ZnCd2Se3 (P3m1): determination of the biaxial strain in the (11-20) plane required for a specified minimum direct gap

The task is to find the biaxial strain in the (11-20) plane at which the minimum direct gap of ZnCd2Se3 (P3m1) reaches 0.569 eV, to within 0.002 eV. Calculations with PBEsol in VASP 6.6.1 are used to answer it. Calculations can only be run at the following settings: -1.5, -0.75, 0, +0.75 and +1.5 %.

The initial run was made at 0 % and gave 0.563 eV.
Too low, and the direction is not yet known, so a second point was taken at +1.5 %, giving 0.425 eV.
The last step went the wrong way, so the next run was at −1.5 %, on the other side. It gives 0.574 eV.
With the target bracketed by −1.5 % and 0 %, the next run was made at −0.75 %: 0.569 eV.
That is close enough to the target, and the search stops at this point.